The aim is to find the biaxial strain in the (001) plane at which the volume per atom of WMo3 (P2/m) reaches 15.98 Å³, within 0.06 Å³. Calculations with PET-MAD-S 1.6 in UPET are used to answer this. Because the runs were restricted to -3, -1.5, 0, +1.5 and +3 %, intermediate settings are not considered here.

For the first run, at 0 %, the value obtained is 15.87 Å³.

Given that stretching a crystal usually gives it more volume, and that the present value is too low, the setting +1.5 % follows. Its result is 16.17 Å³.

The target 15.98 Å³ falls between the results for 0 % and +1.5 %, which are adjacent settings. Both miss the tolerance. Closest: 0 %, at 15.87 Å³. A straight line between the two results crosses the target near +0.6 %.